# Finding a target electron affinity among sheets that contain sulfur

The task: among 11 sheets that contain sulfur, find a crystal with an electron affinity of 5.42 eV, within 0.09 eV. Quantum ESPRESSO with rVV10 calculates one candidate after another.

We know the band gap of each candidate from earlier calculations, and the table shows these values.

```
candidate                          form  band gap (eV)
Sb2S3                      single layer           0.76
MoS2                       single layer           1.60
SnS                        single layer           1.50
GeS                        single layer           1.75
Ge2SeS                     single layer           1.42
InS        turned 180°, S over a hollow           1.01
GeSnBi4S8                  single layer           0.70
PtGeSe2S2                  single layer           1.10
Bi2S3                      single layer           1.09
HfS2                           2 layers           0.75
PdS2                       single layer           1.16
```

To choose among the candidates, the search uses what earlier results show for sheets that contain sulfur, namely that a larger band gap mostly comes with a smaller electron affinity.

The search starts with PtGeSe2S2, whose electron affinity comes out as 4.99 eV.

The result lies below the target. We therefore turn to InS, whose band gap of 1.01 eV is smaller, and obtain 5.18 eV.

This is too low, so the next candidate has a smaller band gap: Sb2S3, with 0.76 eV. It gives 5.36 eV.

This crystal is therefore the one the search looks for.